## Finding a crystal with a given maximum zone-centre phonon frequency without LO shift among crystals of space group P3m1

Task: among 12 crystals of space group P3m1, find one whose maximum zone-centre phonon frequency without LO shift is 254 cm⁻¹, within 20 cm⁻¹. Candidates are computed one after another. We use PET-OMat-S+D3(BJ) in UPET. Each candidate's mean nearest-neighbour distance was calculated before. The values are listed here.

| candidate | mean nearest-neighbour distance (Å) |
|---|---|
| GaAlN2 | 1.910 |
| YScAlN3 | 2.209 |
| ZrHfSnSe6 | 2.694 |
| Al4SeS3 | 2.348 |
| ZnHgNCl | 2.140 |
| YScGaN3 | 2.245 |
| ZnCdO2 | 2.034 |
| Ga3InTeSe3 | 2.549 |
| YScInN3 | 2.313 |
| AlInSbAs | 2.611 |
| LuCuBiI | 2.700 |
| ZrHf2Se2S4 | 2.573 |

For crystals of space group P3m1, mean nearest-neighbour distances and maximum zone-centre phonon frequencies without LO shift mostly move in opposite directions in earlier results. So a larger mean nearest-neighbour distance points to a lower maximum zone-centre phonon frequency without LO shift. The choice follows this rule. ZrHf2Se2S4 is calculated first. Its maximum zone-centre phonon frequency without LO shift is 336 cm⁻¹. Too high. The next candidate needs a larger mean nearest-neighbour distance. We take LuCuBiI, at 2.700 Å. The result is 165 cm⁻¹. A linear estimate asks for a mean nearest-neighbour distance of about 2.634 Å. Of the remaining crystals, AlInSbAs is nearest, with 2.611 Å. This gives 299 cm⁻¹. The linear estimate from the last two results is a mean nearest-neighbour distance of about 2.641 Å. The closest remaining candidate is ZrHfSnSe6, with 2.694 Å. Its result is 262 cm⁻¹. This crystal fits. The search is complete after four runs.